### Matching a wanted c-axis phonon-limited hole mobility at 300 K among crystals that contain calcium

I had 10 crystals that contain calcium and wanted one with a c-axis phonon-limited hole mobility at 300 K of 76 cm²/(V s), give or take 2 cm²/(V s). Using r2SCAN in VASP, I calculated the c-axis phonon-limited hole mobility at 300 K for one candidate after another. For the mobility, the bands were fitted to HSE06 in VASP, and the electron–phonon couplings come from a GGA in Quantum ESPRESSO.

I started from earlier calculations, which provide the band gap of every candidate, as listed below.

```
candidate	structure	band gap (eV)
SrCa2P2	P-3m1	1.98
CaHfN2	R-3m	0.91
SrCa2As2	P-3m1	1.90
SrCa2Sb2	P-3m1	1.54
Ca2TeSe	R-3m	1.96
CaAl2C2	P-3m1	1.11
Ca2SeS	P4/mmm	2.66
Ca2SeS	R-3m	2.56
SrCa2Te3	P-3m1	2.00
Ca3SeS2	P-3m1	2.58
```

To pick the next candidate, I leaned on a pattern seen in earlier results for crystals that contain calcium: where the band gap is larger, the c-axis phonon-limited hole mobility at 300 K is mostly lower.

The first candidate is SrCa2P2, and its c-axis phonon-limited hole mobility at 300 K comes out as 32 cm²/(V s). The value is too low, so the next candidate has a smaller band gap: CaHfN2, at 0.91 eV, giving 112 cm²/(V s). A straight line through the last two results puts the target at a band gap of about 1.39 eV. Of the remaining candidates, SrCa2Sb2 comes nearest (1.54 eV), and it gives 75 cm²/(V s). This is the crystal I was looking for, and the search ends after three runs.